This section describes a search for the biaxial strain in the (0001) plane at which the calculated minimum direct gap of Al2Ga6AsP7 (P3m1) equals 1.348 eV within 0.020 eV. All runs used r2SCAN as implemented in VASP. Runs are available at 0, +0.75, +1.5 and +2.25 % and at no other settings.

The first run, at 0 %, gives 1.714 eV. Since the first run was made at an extreme setting and the value obtained was too high, the remaining settings all lie on one side. Of these, +0.75 % is the next, and it gives 1.589 eV. From the last two runs, a linear estimate puts the target at approximately +2.20 %. At +2.25 %, the closest available setting, the value is 1.359 eV. With the target of 1.348 eV now matched within the tolerance, the search ends after three runs.

The table below lists all the calculations described above in the order in which they were carried out.

| strain (%) | minimum direct gap (eV) |
|---|---|
| 0 | 1.714 |
| 0.75 | 1.589 |
| 2.25 | 1.359 |